This section determines the share of Pt replaced by Au at which Pt (fcc) attains a lattice parameter a of 4.01 Å, with a tolerance of 0.01 Å. All runs use EAM in LAMMPS 22 Jul 2025. Only the settings 0, 25, 75 and 100 % can be computed.

A first calculation at 0 % gives 3.98 Å. The opening run sat at one end of the range of settings. Its value is too low. This leaves only the settings on one side. The search continues with 75 %, which yields 4.10 Å. A straight line through the last two runs reaches the target at about 19 %. The nearest available setting is 25 %, and it gives 4.01 Å. This value is close enough to the target of 4.01 Å. No further run is needed.